This section records a search among 13 crystals of four elements for one with a minimum direct gap of 2.94 eV, with a tolerance of 0.10 eV. Candidates are calculated one after another with LDA using GPAW. Before these calculations, the crystal structures were relaxed with r2SCAN.

For every candidate, the mean atomic mass is known in advance:

<table>
<tr><th>candidate</th><th>structure</th><th>mean atomic mass (u)</th></tr>
<tr><td>YScAl4N6</td><td>Cm</td><td>27.15</td></tr>
<tr><td>K4ZnHgCl8</td><td>Pm</td><td>50.43</td></tr>
<tr><td>LaLu2YO6</td><td>P4/mmm</td><td>67.38</td></tr>
<tr><td>HfSi2GeO8</td><td>P3m1</td><td>36.27</td></tr>
<tr><td>TiSiGeO6</td><td>P2</td><td>27.18</td></tr>
<tr><td>CsAuC2N2</td><td>R-3</td><td>63.65</td></tr>
<tr><td>AlB2PN2</td><td>I-4m2</td><td>17.93</td></tr>
<tr><td>AlGaInP3</td><td>Imm2</td><td>50.74</td></tr>
<tr><td>Hf2TiGeO8</td><td>Cm</td><td>50.46</td></tr>
<tr><td>HfSiGeO6</td><td>P2</td><td>41.69</td></tr>
<tr><td>CdGe2SnN4</td><td>Cm</td><td>54.05</td></tr>
<tr><td>SrZrAl2O6</td><td>R32</td><td>32.88</td></tr>
<tr><td>CsRbPtI6</td><td>F-43m</td><td>130.54</td></tr>
</table>

The choice is guided by earlier results for crystals of four elements: within that group, those with a higher mean atomic mass mostly show a smaller minimum direct gap.

Beginning with HfSiGeO6, the result is 4.46 eV. This is too high, so the next candidate has a higher mean atomic mass: LaLu2YO6, with 67.38 u. It gives 1.16 eV. A straight line through the last two results puts the target at a mean atomic mass of about 53.52 u. Of the candidates left, CdGe2SnN4 comes closest (54.05 u), and it gives 0.57 eV. The result for CdGe2SnN4 moved away from the target, against the rule of thumb, so mean atomic mass is not all that counts. The search continues. Since the result falls short of the target, K4ZnHgCl8 is chosen next for its lower mean atomic mass of 50.43 u. Its value is 2.94 eV. Being within the tolerance, this crystal satisfies the search, and no further candidates are examined.